# Setting the maximum zone-centre phonon frequency without LO shift of SnSe2 (CdI2 type) by adjusting the strain along [1-100] under uniaxial stress

We look for the strain along [1-100] under uniaxial stress that brings the maximum zone-centre phonon frequency without LO shift of SnSe2 (CdI2 type) to 243.06 cm⁻¹, allowing a deviation of 0.70 cm⁻¹. Each run uses revPBE+D3(BJ) in CP2K. We are restricted to runs at -3, -1.5, 0, +1.5 and +3 %.

The first run, at 0 %, gives 241.56 cm⁻¹. The value lies below the target, but from one run we cannot tell which way to move. A run at -1.5 % gives 244.87 cm⁻¹. Between the neighbouring settings -1.5 % and 0 % the result passes the target of 243.06 cm⁻¹, but neither of them lands within the tolerance. Of the two, 0 % comes closest, giving 241.56 cm⁻¹. Drawing a straight line between the two results, the target would be reached at about -0.7 %.